# Search among crystals that contain silicon for a given minimum direct gap

With HSE06@PBE in GPAW 26.7.0, 12 crystals that contain silicon are calculated one at a time until a minimum direct gap within 0.20 eV of 4.11 eV is found. The structures used here come from an earlier relaxation carried out with PBE.

The candidates with their known mean atomic mass are as follows.

```
candidate,mean atomic mass (u)
Li2Si2O5 (Ccc2),17
SiO2 (Imma),20
Si3GeSn2N8 (C2),36
Si3CO8 (C2/m),19
CdSiGe2S5 (Cm),50
SiGeSn2O8 (P2/m),39
K2MgSiO4 (F-43m),24
Hf5SiN8 (F-43m),74
SiSnC2 (R3m),43
HfSiO4 (I4_1md),45
HfSiO4 (P-4m2),45
Al2SiO5 (C2/c),20
```

Among crystals that contain silicon, earlier calculations indicate that a higher mean atomic mass usually goes with a smaller minimum direct gap, and the search is guided accordingly. The search starts with Al2SiO5, which gives 7.43 eV. Too high. Moving to a higher mean atomic mass, the search takes CdSiGe2S5, whose mean atomic mass is 50 u, and obtains 1.48 eV. Joining the two latest results by a straight line places the target near a mean atomic mass of 37 u. Si3GeSn2N8, with 36 u, is the nearest remaining candidate and yields 3.16 eV. The last two results, taken on a straight line, point to a mean atomic mass of about 28 u. The next candidate is therefore K2MgSiO4 (24 u), giving 4.42 eV. Search concluded without a match. On the results so far and the selection rule, the sought crystal should have a mean atomic mass between 24 u and 36 u, yet none of the remaining candidates falls within that interval. The closest value obtained was that of K2MgSiO4, at 4.42 eV.